## Tuning the lattice parameter a of LaScAl2O6 (P4/mmm) by pressure

The aim was to find the pressure at which LaScAl2O6 (P4/mmm) has a lattice parameter a of 3.711 Å, to within 0.005 Å, using PBE calculations in GPAW 26.7.0. Calculations are available only at 0, 5, 10 and 20 GPa, so the answer is limited to these settings.

The first run, at 0 GPa, gives 3.740 Å. So far the result is too high. Because pressure usually shortens the lattice parameters, the search continued with 10 GPa and obtained 3.684 Å. The last two runs, joined by a straight line, suggest roughly 5.2 GPa, and the nearest setting we could use, 5 GPa, yields 3.711 Å. This lies within the tolerance around the target of 3.711 Å, so the search ends after three runs.